The question addressed here is at which pressure the Young's modulus of LiI (rock salt) equals 40 GPa to within 2 GPa. Calculations with PBE in Quantum ESPRESSO 7.5 are used to answer it. The available runs are restricted to the settings 0, 1.5, 3 and 6 GPa.

Starting at 0 GPa, the calculation returns 31 GPa.

Because the initial run was made at the extreme setting and its value was too low, the search could continue in one direction only. At 1.5 GPa the value is 40 GPa. With this result the target of 40 GPa is met within the tolerance, and the search ends.